Reaching a chosen mean nearest-neighbour distance in CoSbS (Pmn2_1) by adjusting pressure

We want to find the pressure at which CoSbS (Pmn2_1) attains a mean nearest-neighbour distance of 2.27 Å, to within 0.01 Å. This is done with a series of calculations using PBEsol in VASP 6.6.1. For this question we are restricted to runs at 0, 2.5, 5 and 7.5 GPa.

A first calculation at 0 GPa returns 2.31 Å. The result up to this point is too high. It is known that pressure usually brings the atoms closer together, so the setting has to be shifted accordingly, and with 5 GPa the calculation gives 2.29 Å.

The previous step moved toward the target without reaching it. We therefore continue to 7.5 GPa, where the result is 2.27 Å. That is within the tolerance around the target of 2.27 Å, which brings the search to an end.